The pressure is varied until the lattice parameter b of TaNb2N3 (C2/m), calculated with PBE in VASP 6.6.1, lies within 0.01 Å of 9.29 Å. Calculations are available only at 0, 2.5, 5 and 7.5 GPa.

The search starts at 0 GPa, which gives 9.31 Å. The value so far is too high. Since pressure usually shortens the lattice parameters, the next setting is 5 GPa, which gives 9.26 Å.

The last two runs, joined by a straight line, point to about 2.0 GPa. At 2.5 GPa, the nearest available setting, the value is 9.29 Å. This meets the target of 9.29 Å within the tolerance after three runs.